To find the strain along [0001] under uniaxial stress at which the density of CdPbTe2 (R-3m) comes to 7.620 g/cm³, give or take 0.006 g/cm³, I did a series of r2SCAN runs in the unnamed plane-wave code. I have -2.4, -1.2, 0, +1.2 and +2.4 % to choose from when setting up runs, and nothing in between.

The first run, at 0 %, gives 7.607 g/cm³. The result so far is too low. Since stretching a crystal usually lowers its density, I moved to -1.2 %, which gives 7.637 g/cm³. Result of the search: no setting fits. 7.620 g/cm³ falls between the results for the neighbouring settings -1.2 % and 0 %, outside the tolerance of both. Closest is 0 % (7.607 g/cm³). A straight line through the two results crosses the target at about -0.5 %.